For YNb6Sn6 (P6/mmm), a lattice parameter c of 9.1295 Å is wanted, within 0.0200 Å. The share of Nb replaced by V that gives it is found from PET-OMAD-S calculations in UPET 0.3.1. The runs are limited to 0, 16.7, 66.7, 83.3 and 100 %.

The starting point is 66.7 %. There, 9.2905 Å is found. This result is too high. To find the direction, a second run is needed. At 83.3 %, it gives 9.2130 Å. The target is approached but not reached. A run further on, at 100 %, gives 9.1376 Å. The tolerance is met, so no further runs are needed.